This page records a search for the biaxial strain in the (0001) plane at which the volume per atom of ZnHgS2 (P3m1) comes to 21.962 Å³, with a tolerance of 0.050 Å³. All runs use Stillinger-Weber in LAMMPS 22 Jul 2025. Any answer must be taken from the settings that can actually be run, which are -3, -2, -1 and 0 %.

We start at 0 %, which gives 22.328 Å³. The current value is too high. It is known that stretching a crystal usually gives it more volume, so -2 % is the sensible next step. The run at -2 % gives 21.872 Å³. The runs at -2 % and 0 % lie on either side of the target, so the next one is at -1 %, between them, giving 22.101 Å³. None of the available settings is within the tolerance. The target, 21.962 Å³, falls between the results for -2 % and -1 %, and these two are neighbours. Of the two, -2 % is closer, with 21.872 Å³. Drawing a straight line between the two results gives about -1.6 % for the target.